# Target minimum direct gap of LaYAl2O6 (I-42m) reached through the strain along [100] under uniaxial stress

For LaYAl2O6 (I-42m), the strain along [100] under uniaxial stress giving a minimum direct gap of 3.401 eV (within 0.010 eV) is determined by a series of LDA runs in VASP. Relaxation of the structures had been carried out beforehand with PBEsol. No settings other than -3.6, -2.4, -1.2 and 0 % were considered in the runs.

The first calculation, at 0 %, results in 3.583 eV.
Since the value at the extreme setting was already too high, the search is limited to the settings on one side. -2.4 % is tried next and gives 3.399 eV.
This result lies within the tolerance, so no further runs are made.
Interpolation between the runs places exactly 3.401 eV at about -2.37 %.